## Screening of crystals of space group P2_1/c for a target band gap

This section searches 13 crystals of space group P2_1/c for a band gap of 0.95 eV within 0.20 eV, calculating one candidate at a time with revTPSS in VASP 6.6.1. All calculations use structures relaxed beforehand with PBEsol.

For all candidates the mean atomic mass is available in advance. It is listed below.

```
candidate,mean atomic mass (u)
FeSbS,69.89
La2YScO6,50.77
ZrHfO4,55.62
SiGeO4,27.45
IrAs2,114.02
OsSbS,114.68
CdSb4,119.89
YTaO4,55.64
RuSbS,84.96
IrBi2,203.39
YScAl2O6,28.38
SnSiO4,35.13
CdP4,47.26
```

In earlier results for crystals of space group P2_1/c, the mean atomic mass and the band gap mostly move in opposite directions, a higher mean atomic mass corresponding to a smaller band gap. This trend directs the search.

SiGeO4 is calculated first and gives 3.21 eV. The value lies above the target. Choosing a higher mean atomic mass, the next candidate is IrAs2 at 114.02 u, giving 0.87 eV. The crystal sought has thereby been found, after two runs in total.